Which biaxial strain in the (0001) plane gives PtSe2 (CdI2 type) the wanted density

Using the unnamed code with PBE+D3(BJ), runs for PtSe2 (CdI2 type) at different values of biaxial strain in the (0001) plane are made until the density comes within 0.010 g/cm³ of 9.774 g/cm³. We can run at 0, +1, +2 and +3 %, with nothing in between.

Run 1, at +1 %, comes out at 9.806 g/cm³. Because stretching a crystal usually lowers its density, a value that is too high means stepping toward +3 %. Result: 9.672 g/cm³. The target lies between the results at +1 % and +3 %, so the next run is at +2 %, between the two. It gives 9.740 g/cm³. Neither +1 % nor +2 % comes within tolerance of the target, although the two neighbours bracket 9.774 g/cm³. Of the two, +1 % is closer, at 9.806 g/cm³. By linear interpolation the target would sit at about +1.5 %.